### Screening crystals of space group I4mm that contain oxygen for a target maximum zone-centre phonon frequency without LO shift

This search looked for a crystal among 12 crystals of space group I4mm that contain oxygen whose maximum zone-centre phonon frequency without LO shift was 697.1 cm⁻¹ to within 20.0 cm⁻¹. Each candidate was calculated separately with SevenNet-0 in SevenNet. The following values of mean nearest-neighbour distance, one per candidate, came from earlier calculations.

| candidate | mean nearest-neighbour distance (Å) |
|---|---|
| SrLaAlO4 | 2.1005 |
| HfTi2N2O | 2.1082 |
| CaLaAlO4 | 2.0644 |
| TiNbPb2O6 | 2.1051 |
| LuMgAlO4 | 1.8706 |
| TaSbO5 | 1.9110 |
| LuMgScO4 | 1.9377 |
| InBiTeO2 | 2.4747 |
| HfNbPb2O6 | 2.1467 |
| CdCu2GeO4 | 2.0311 |
| InBiSO2 | 2.4017 |
| InBiSeO2 | 2.4285 |

In earlier results for crystals of space group I4mm that contain oxygen, a lower maximum zone-centre phonon frequency without LO shift was mostly found where the mean nearest-neighbour distance was larger. This trend guided the search. The search began with InBiSO2, whose maximum zone-centre phonon frequency without LO shift came out as 517.4 cm⁻¹. Since the last result fell short of the target, HfNbPb2O6 was tried next, as its mean nearest-neighbour distance of 2.1467 Å was smaller. It gave 699.8 cm⁻¹. This crystal was within the tolerance of the target, and the search ended after two runs.